## Finding a crystal with the wanted substitution energy among point defects in crystals that contain nickel

Which of 13 point defects in crystals that contain nickel has a substitution energy of 1.1 eV, within 0.1 eV? We calculate the substitution energy one candidate at a time with PET-MAD-S 1.6 in UPET.

The table below lists the change in volume per atom of each candidate from earlier calculations.

| candidate | crystal structure | defect | change in volume (%) |
|---|---|---|---|
| SrNiCuAs2 | I-4m2 | Ge-doped, cell of 25 atoms | -0.42 |
| Ni3Sn2S2 | R-3m | Se-doped, cell of 28 atoms | 0.91 |
| NiPtAs4 | P2_1/c | Ge-doped, cell of 24 atoms | -0.07 |
| MgNi2Sb | Heusler | Ge-doped, cell of 32 atoms | -1.53 |
| Ni3Pd3Si2Ge | P-6 | Bi-doped, cell of 27 atoms | 4.64 |
| TiNiSi2 | Pmmm | Zn-doped, cell of 32 atoms | 0.34 |
| Co3NiSi3Ge | R3 | Cu-doped, cell of 32 atoms | -0.32 |
| Ti2AlNi2Sb | R3m | Y-doped, cell of 24 atoms | 3.19 |
| NiSi | P2_13 | Al-doped, cell of 32 atoms | 0.49 |
| LaAlNi4 | P-6m2 | In-doped, cell of 36 atoms | 1.47 |
| NiPt3Si4 | Pm | Al-doped, cell of 32 atoms | 0.17 |
| Be4NiSi | F-43m | As-doped, cell of 48 atoms | 1.57 |
| Ni2CuSn | Amm2 | Ge-doped, cell of 32 atoms | -1.50 |

Earlier results for point defects in crystals that contain nickel show that those with a larger change in volume per atom mostly have a higher substitution energy. We use this to guide the choice. First comes Ge-doped NiPtAs4, with a result of 0.4 eV. The value falls short, and In-doped LaAlNi4 (change in volume per atom 1.47 %, which is larger) comes next, giving 1.1 eV. That hits the target: In-doped LaAlNi4 gives 1.1 eV, and the search ends after two runs.